**Searching over the pressure for a target minimum optical phonon frequency in HfS2 (CdI2 type)**

At what pressure does the minimum optical phonon frequency of HfS2 (CdI2 type) reach 180.73 cm⁻¹, to within 1.00 cm⁻¹? We answer this with calculations using r2SCAN+D3(BJ) in the unnamed code. Calculations can only be run at the following settings: 0, 2, 4 and 8 GPa.

We start at 4 GPa, which gives 170.75 cm⁻¹. This is too low. With only one run it is not clear which way to go, so a second run is made at 2 GPa. It gives 164.78 cm⁻¹.

A linear estimate from the last two runs puts the target at about 7.3 GPa. The nearest setting we can use is 8 GPa, giving 180.61 cm⁻¹. That is within the tolerance, so 8 GPa is the answer, with a value of 180.61 cm⁻¹.